A value of the share of Y replaced by Ga is sought for which YCuO2 (P6_3/mmc) has a mean nearest-neighbour distance of 1.9034 Å, within 0.0020 Å. The mean nearest-neighbour distance is calculated with PBEsol using VASP. The available settings are restricted to 0, 25, 50, 75 and 100 %.

At 100 %, a value of 1.8821 Å is obtained.

At the outermost setting used in the first run, the value came out too low, which leaves only the settings on one side. Of these, 50 % is taken next and gives 1.8893 Å.

The result moved toward the target without reaching it. Continuing to 0 % gives 1.9212 Å.

A linear estimate from the last two results places the target near 28 %. The closest setting available is 25 %, which yields 1.9020 Å.

Accordingly, 25 % is the setting sought, with a value of 1.9020 Å.